Which of 10 crystals of space group P3m1 has a band gap of 0.4 eV, within 0.1 eV? To find out, we calculate the band gap with revPBE in PySCF, one candidate at a time. The crystal structures were relaxed beforehand with PBEsol, a different method from the one used for these values.

The mean atomic mass of every candidate is already known:

| candidate | mean atomic mass (u) |
|---|---|
| AlGa2P3 | 43.23 |
| Al2GaBi3 | 125.10 |
| B3SbAs2 | 50.67 |
| Al2GaP3 | 36.10 |
| InCuAgSn | 101.24 |
| Al3CuAg | 50.47 |
| ZnCuO2 | 40.23 |
| GaAl3N4 | 25.84 |
| Al3Ga3AsP5 | 43.33 |
| AlIn5N6 | 57.09 |

The choice is guided by a pattern seen earlier in crystals of space group P3m1. Those whose mean atomic mass is higher mostly have a smaller band gap.

We start with Al2GaBi3, which comes out at 0.0 eV.

The value lies below the target. A crystal with a lower mean atomic mass should help, so InCuAgSn (101.24 u) is next, giving 0.0 eV.

That is too low, so the next pick has a lower mean atomic mass: AlIn5N6, at 57.09 u. It gives 0.2 eV.

Since the value falls short, we look for a lower mean atomic mass and choose B3SbAs2, with 50.67 u. Its result is 0.8 eV.

Here the search runs out of options. The results and the rule behind the search agree that the mean atomic mass should lie between 50.67 u and 57.09 u, and no candidate we have not yet tried comes within those bounds. For comparison, AlIn5N6 got closest, at 0.2 eV.